**Worked problem: a target band gap among crystals that contain cadmium**

Using MS2 in VASP, candidates among 10 crystals that contain cadmium are calculated one by one until one has a band gap within 0.09 eV of 1.14 eV. All structures come from an earlier relaxation with LDA, a different method. Known in advance is the mean atomic mass of every candidate:

```
candidate   structure  mean atomic mass (u)
Zn4CdSnO6          R3                 49.05
Cs2CdSe2O6       R-3m                 57.47
Be2Cd2SeS3       Pmm2                 52.25
Ga2CdAs2         Cmmm                 80.34
Cd2Hg2SeS3       Pmm2                100.14
Cd4Pt            Ccce                128.94
Mg2Cd2SeS3       Pmm2                 56.07
Zn2Cd2SeS3       Pmm2                 66.34
MgZn4CdO6          R3                 41.19
ZnCdSe2           R3m                 83.93
```

For crystals that contain cadmium, earlier results suggest that a higher mean atomic mass mostly comes with a smaller band gap. The candidates are picked with this in mind. First comes Cd4Pt. Its band gap is 0.00 eV. Since the value is too low, the search moves to a lower mean atomic mass. The choice is Cd2Hg2SeS3 (100.14 u), which gives 0.35 eV. Below the target: a lower mean atomic mass is needed, and ZnCdSe2, at 83.93 u, gives 1.16 eV. After three runs, ZnCdSe2 gives 1.16 eV and so meets the target of 1.14 eV.